# Screening of crystals that contain aluminium for a wanted c-axis lattice thermal conductivity at 300 K

Calculations with PET-OMAD-S in UPET are made for one candidate at a time, to find which of 10 crystals that contain aluminium has a c-axis lattice thermal conductivity at 300 K of 36.1 W/(m K) within 1.0 W/(m K). Known values of the mean atomic mass are given for all candidates in the following table.

\begin{tabular}{lrr}
\hline
candidate & structure & mean atomic mass (u) \\
\hline
Al2InP3 & I-4m2 & 44 \\
AlGaAsP & R3m & 51 \\
AlIn4As5 & R3m & 86 \\
AlIn4P5 & R3m & 64 \\
AlIn4Sb5 & R3m & 110 \\
GaAlP2 & R3m & 40 \\
ScAl2InN4 & R-3m & 34 \\
AlBP2 & P3m1 & 25 \\
Al2InSb3 & I-4m2 & 89 \\
InAlSb2 & P-4m2 & 96 \\
\hline
\end{tabular}

Among crystals that contain aluminium, a lower c-axis lattice thermal conductivity at 300 K is mostly seen where the mean atomic mass is higher, according to earlier results. This guides the selection.

A c-axis lattice thermal conductivity at 300 K of 7.0 W/(m K) is obtained for the first candidate, AlIn4Sb5. The result falls short of the target, and a candidate with a lower mean atomic mass is therefore chosen, namely AlGaAsP (51 u). It yields 36.0 W/(m K). This crystal matches the target of 36.1 W/(m K), and the search is stopped.